This search looks for the biaxial strain in the (001) plane that brings the density of V3CrO8 (Cmmm) to 4.791 g/cm³, with a tolerance of 0.004 g/cm³, using PBEsol calculations run in the unnamed code. Only the settings 0, +0.5, +1 and +1.5 % were available for the runs.

Starting at 0 %, we obtain 4.819 g/cm³.

Because stretching a crystal usually lowers its density, a result that is too high tells us which side of the range to try next. We therefore choose +0.5 % and obtain 4.790 g/cm³.

This is within the tolerance of the target, so the search ends here.

If the runs are interpolated, 4.791 g/cm³ itself corresponds to roughly +0.483 %.